The strain along [1-100] under uniaxial stress that brings the band gap of Na2HfMoO6 (R3) to 1.620 eV ± 0.050 eV is sought, using PBEsol in GPAW 26.7.0. The answer must come from runs at 0, +0.5, +1 and +1.5 %, since these are the only settings that can be computed.

At +0.5 %, the result is 1.769 eV. This is too high, and one run does not show which direction lowers it. A second run at +1.5 % gives 1.498 eV. A straight line through the last two runs reaches the target near +1.05 %. The nearest available setting, +1 %, gives 1.738 eV. Look at +1 % and +1.5 %. No other setting lies between them. The target of 1.620 eV falls between their results. But both results miss the tolerance. So the search ends with +1 % as the closest, at 1.738 eV. Drawing a straight line between the two results gives about +1.25 %.